One of 10 crystals that contain scandium is to be found whose elastic constant C33 is 363.6 GPa, to within 10.0 GPa. PET-MAD-S 1.6 calculations in UPET treat one candidate at a time. Known formation energies of the candidates, from earlier calculations:

| candidate | formation energy (eV/atom) |
|---|---|
| ScAl2InN4 (R3m) | -1.17 |
| Sc2CN (P4/mmm) | -1.25 |
| YSc2InN4 (R3m) | -1.57 |
| Sc4Te2Se (R-3m) | -1.20 |
| Sc6InN7 (R-3m) | -1.90 |
| ScAlGaN3 (I4mm) | -1.23 |
| Sc2Ga (P6_3/mmc) | -0.56 |
| Sc3AgAs2Te2 (P-4m2) | -0.95 |
| ScZn2CuS4 (I-42m) | -1.18 |
| ScGaSb2 (R-3m) | -0.36 |

Since earlier results for crystals that contain scandium mostly pair a higher formation energy with a lower elastic constant C33, the search is guided by the formation energy.

Sc3AgAs2Te2 is calculated first and gives 31.7 GPa. Too low, so next a crystal with a lower formation energy: Sc6InN7, at -1.90 eV/atom. It gives 415.2 GPa. Too high, so next a crystal with a higher formation energy: Sc2CN, at -1.25 eV/atom. It gives 322.4 GPa. By a straight line through the last two points, the target lies near a formation energy of -1.54 eV/atom. YSc2InN4, with -1.57 eV/atom, comes closest and gives 367.4 GPa. That is the crystal we were looking for, found after four runs.